For FeCo (CsCl type), we seek the share of Co replaced by Sc at which the lattice parameter a comes to 2.8120 Å within 0.0020 Å, using PBEsol calculations in the unnamed code. Calculations are available only at 0, 3.7, 6.25 and 12.5 %, so the answer must be chosen from these settings.

In the first run, at 12.5 %, the value obtained is 2.8345 Å. A value above the target at the extreme first setting leaves only the settings on one side. Of these, 3.7 % comes next and yields 2.8117 Å. This meets the target of 2.8120 Å within the tolerance, and no further runs are needed.